## Adjusting the strain along [110] under uniaxial stress until Ba2SnO4 (I4/mmm) has the required band gap

Which strain along [110] under uniaxial stress puts the band gap of Ba2SnO4 (I4/mmm) at 4.29 eV, within 0.01 eV? Calculations with r2SCANh in VASP settle it. The crystal structures used here were relaxed with HSE06 first. Runs are only available at -1, 0, +1 and +2 %.

First run at 0 %, result 4.33 eV.

Too high, but one run can't show which way to move. A second run at +1 %: 4.29 eV. Close enough to 4.29 eV, so that ends the search after two runs.